### Finding the biaxial strain in the (0001) plane that gives ScGaN2 (P3m1) a target phonon-limited electron mobility at 300 K

Question: at which biaxial strain in the (0001) plane does the phonon-limited electron mobility at 300 K of ScGaN2 (P3m1) reach 656.1 cm²/(V s), within 10.0 cm²/(V s)? Calculations with PBEsol in Quantum ESPRESSO 7.5 answer it. For the mobility, the bands were fitted to HSE06 in VASP, and the electron–phonon couplings come from a GGA in Quantum ESPRESSO. Runs are available only at -2, -1, 0, +1 and +2 %.

First run: 0 %, giving 676.6 cm²/(V s).

That is too high. One run does not show which way to go. A second run is made at −1 %. It gives 730.4 cm²/(V s).

The last step went the wrong way. The next run is at +1 %, on the other side. It gives 622.7 cm²/(V s).

The search ends without a match. 0 % and +1 % are neighbours, and 656.1 cm²/(V s) falls between their results. Neither is close enough. Closest: 0 % at 676.6 cm²/(V s). Linear interpolation puts the target near +0.4 %.